The biaxial strain in the (100) plane at which the strain normal to the plane of BiSbAs2O10 (P-1) reaches −1.01 %, within 0.10 %, is sought by calculations with PBE in VASP. Runs are possible only at the following settings: -2, -1, +1 and +2 %.

The initial calculation is performed at +1 % and yields −0.49 %. The value obtained so far is too high. Since a crystal that is stretched in a plane usually gets thinner across it, +2 % was run next, and −0.96 % was obtained. The tolerance is met, and the search is concluded after two runs.